Calculations with LDA in VASP 6.6.1 are run on one candidate at a time to find which of 11 crystals that contain tin has a volume per atom of 29.27 Å³, within 0.60 Å³.

Each candidate's mean atomic mass was already known, and these values are collected below.

| candidate | mean atomic mass (u) |
|---|---|
| SnS (CsCl type) | 75.4 |
| Nb3Sn (Pm-3n) | 99.4 |
| SnTe (CsCl type) | 123.2 |
| Ti3Sn (Cmcm) | 65.6 |
| Cu3Sn (P6_3/mmc) | 77.3 |
| SnBi3 (I4/mmm) | 186.4 |
| SnSe (Pnma) | 98.8 |
| TlSnCl3 (cubic perovskite) | 85.9 |
| Mg3SnO (Pm-3m) | 41.5 |
| BaSn3 (P6_3/mmc) | 123.4 |
| SnS (Pnma) | 75.4 |

For crystals that contain tin, earlier results show that the mean atomic mass and the volume per atom mostly rise together, with a higher mean atomic mass usually meaning a larger volume per atom. This pattern guided which candidates were tried. Calculating SnS (CsCl type) first yields a volume per atom of 20.67 Å³. To bring the value up, the search turns to BaSn3, which has a higher mean atomic mass of 123.4 u. Its result is 29.72 Å³. That result matches the target of 29.27 Å³, so this crystal is the one that was sought.